The search is for a crystal among 12 crystals of space group Imm2 whose Young's modulus is 62.84 GPa, within 7.00 GPa. Candidates are calculated one at a time with SevenNet-0+D3(BJ) in SevenNet. From earlier calculations, the formation energies of the candidates are as follows.

| candidate | formation energy (eV/atom) |
|---|---|
| In5Sb4As | −0.06 |
| Mo2TeS3 | −0.84 |
| SrHf2PbO6 | −3.10 |
| AlInCu2O4 | −1.59 |
| ZnCd2O3 | −1.17 |
| Zn5SeS4 | −0.83 |
| Be2HgSeS2 | −0.70 |
| BaSrCuO3 | −2.11 |
| TaNbP2 | −1.00 |
| GaIn6As6P | −0.18 |
| Cd2HgSeS2 | −0.49 |
| WMo3Se2S6 | −0.95 |

For crystals of space group Imm2, previous results indicate that the Young's modulus is mostly lower where the formation energy is higher. The search uses this to select candidates.

The search starts with Cd2HgSeS2, which gives 27.96 GPa. This is too low, so a crystal with a lower formation energy comes next: WMo3Se2S6, with a formation energy of −0.95 eV/atom. It gives 69.46 GPa. The result agrees with 62.84 GPa within the tolerance, which identifies this crystal as the one sought.